### Finding the biaxial strain in the (001) plane at which CsRbSr2Cl6 (Amm2) reaches a target strain normal to the plane

The target for CsRbSr2Cl6 (Amm2) is a strain normal to the plane of 1.461 %, within 0.200 %. The setting to find is the biaxial strain in the (001) plane, and r2SCAN calculations in VASP are used for it. The choice is limited to -1, -0.5, +0.5 and +1 %. Settings in between can't be run.

A first run at −0.5 % comes out at 0.783 %. The value so far is too low. Since a crystal that is stretched in a plane usually gets thinner across it, the next setting to try is −1 %. It gives 1.569 %. Good enough. The search is finished. For exactly 1.461 %, interpolation between the runs gives roughly −0.931 %.